# On the strain along [001] under uniaxial stress required for a given minimum direct gap of BeSiN2 (I-42d)

I searched for the strain along [001] under uniaxial stress that gives BeSiN2 (I-42d) a minimum direct gap of 4.94 eV, accepting a deviation of 0.01 eV. All runs used HSE06@PBE with GPAW 26.7.0. These values refer to structures relaxed beforehand with PBEsol. It should be said that the calculations are restricted to -1.6, -0.8, 0, +0.8 and +1.6 %.

At -1.6 %, the calculation gives 4.70 eV.

Since the starting point was an extreme setting and the result was too low, the search can only move in one direction. The next candidate is -0.8 %, and it yields 4.79 eV.

A straight line through the last two runs reaches the target at about +0.53 %. The nearest available setting is +0.8 %, which gave 4.94 eV.

With the result inside the tolerance, the search stops at this point.